We want the biaxial strain in the (100) plane at which Sn2TeSe (P4/mmm) has a mean nearest-neighbour distance of 3.1047 Å, to within 0.0008 Å. To find it we run r2SCAN in GPAW at several settings. Calculations can be done at 0, +0.75, +1.5 and +2.25 %, and at no other setting.

Starting point: +0.75 %, which gives 3.0992 Å. Our last value was too low, and since stretching a crystal usually moves its atoms apart, we know where to look next. The run at +2.25 % gives 3.1071 Å. A linear estimate from the last two runs points to about +1.79 %. We run at the closest available setting, +1.5 %, and get 3.1029 Å. Between the neighbouring settings +1.5 % and +2.25 % the result passes through 3.1047 Å, but neither run lands within the tolerance. The nearest is +1.5 % with 3.1029 Å. A straight line between the two results puts the crossing at about +1.82 %. No setting is found.